Which of the tin-doped crystals has the change in volume per atom we want

Which of 9 tin-doped crystals has a change in volume per atom of 3.6 %, to within 0.2 %? To find out, the change in volume per atom is calculated for one candidate at a time with PBE+D3(BJ) in VASP.

Earlier calculations already give the distance to the site's neighbours of each candidate, as the table below shows.

| candidate | crystal structure | defect | mean distance to neighbours (Å) |
|---|---|---|---|
| LiTi3S6 | P-3m1 | Sn-doped, cell of 30 atoms | 2.5751 |
| BiSb5Te6 | P3m1 | Sn-doped, cell of 36 atoms | 3.1082 |
| Al2SeS | P-6m2 | Sn-doped, cell of 32 atoms | 2.5817 |
| Al3InO6 | R3 | Sn-doped, cell of 40 atoms | 2.0875 |
| BiI | C2/m | Sn-doped, cell of 24 atoms | 3.1313 |
| Bi5SbSe6 | P3m1 | Sn-doped, cell of 36 atoms | 2.9871 |
| HfTiSe2S2 | P-3m1 | Sn-doped, cell of 24 atoms | 2.6924 |
| PtSe2 | CdI2 type | Sn-doped, +2.4% biaxial strain in the (0001) plane, cell of 27 atoms | 2.7023 |
| ZrCl3 | P6_3/mcm | Sn-doped, cell of 24 atoms | 2.8620 |

The choice is guided by what earlier results show for tin-doped crystals: those with a larger distance to the site's neighbours mostly have a smaller change in volume per atom.

For Sn-doped PtSe2, the first crystal calculated, the change in volume per atom is 2.6 %. The last result is too low. Going to a smaller distance to the site's neighbours means Sn-doped LiTi3S6, with 2.5751 Å, and its result is 3.7 %. This is the crystal being sought, so the search ends here.